This section concerns the biaxial strain in the (001) plane needed for the maximum zone-centre phonon frequency without LO shift of Ba2SnO4 (I4/mmm) to reach 644.26 cm⁻¹, within a tolerance of 7.00 cm⁻¹. I ran PBE calculations in GPAW 26.7.0 at successive settings. Calculations can be carried out only at the following settings: -3.6, -2.4, -1.2 and 0 %.

The first run, at 0 %, gave 557.39 cm⁻¹. My first run, at an end of the range of settings, fell short of the target. With every remaining setting on one side of it, I continued with -2.4 % and obtained 646.15 cm⁻¹. The result agrees with the target within the tolerance, and the search was complete after two runs.